We look for the pressure at which AgAsSe2 (R-3m) has a change in volume per atom of −1.497 %. A result within 0.100 % of this counts as a match. All runs use SevenNet-l3i5 in SevenNet. Before we look for an answer, keep in mind that calculations can only be run at a fixed set of settings, namely 0.5, 1, 1.5 and 2 GPa.

We begin at 1.5 GPa. This first run gives −2.239 %. The result is lower than we want, but one run cannot tell us the direction to take. We therefore make a second run at 1 GPa, which gives −1.525 %. We have reached −1.497 % within the tolerance, and the search ends here.